A search among crystals of space group Pmn2_1 for a chosen density of states near the Fermi level

The question was which of 12 crystals of space group Pmn2_1 has a density of states near the Fermi level of 0.289 states/eV per atom, within 0.010 states/eV per atom. The density of states near the Fermi level had to be calculated with PBE in FLEUR for one candidate at a time. The structures were not relaxed in these calculations but had been relaxed with PBEsol before. The known values of mean atomic mass for the candidates are these:

| candidate | mean atomic mass (u) |
|---|---|
| NiPdSi2 | 55.32 |
| ZrNiSi2 | 51.52 |
| NiPdSn2 | 100.63 |
| PdPtSi2 | 89.42 |
| PdPtSn2 | 134.73 |
| PdPtGe2 | 111.69 |
| PdIrSiGe | 99.84 |
| CuAgPdSn | 99.14 |
| ZrTiN | 51.03 |
| CoPtSiGe | 88.68 |
| CoNiB2 | 34.81 |
| Zr2SiGe | 70.79 |

Earlier results for crystals of space group Pmn2_1 show that those with a higher mean atomic mass mostly have a lower density of states near the Fermi level. I used this to guide the choice of candidates. The first calculation, for PdIrSiGe, gave 0.186 states/eV per atom. As the value was too low, I moved to Zr2SiGe, whose mean atomic mass of 70.79 u is lower. It gave 0.236 states/eV per atom. A linear estimate from the last two results gives a mean atomic mass of about 40.00 u. The closest remaining candidate is CoNiB2, with 34.81 u, which gave 0.455 states/eV per atom. The last two results, taken on a straight line, point to a mean atomic mass of about 62.08 u. With 55.32 u, NiPdSi2 comes nearest of the remaining candidates, and its result was 0.293 states/eV per atom. This is the crystal I was looking for, so the search ends here.